The task was to determine the strain along [11-20] under uniaxial stress that brings the uniaxial stress of Ga6In2Se5S3 (P3m1) to -0.624 GPa within 0.100 GPa. I used PBE+D3(BJ) in VASP for this. Runs are possible only at the following settings: -1.6, -0.8, +0.8 and +1.6 %.

At +1.6 %, the first calculation gave 1.219 GPa. With the result too high, I relied on the fact that more stretching needs more tensile stress. That points towards +0.8 %, which gave 0.627 GPa.

Drawing a straight line through the last two results, one arrives at about -0.89 %. The closest setting available is -0.8 %, and it gave -0.660 GPa. As this is within the tolerance, no further runs were needed. The search took three runs in total.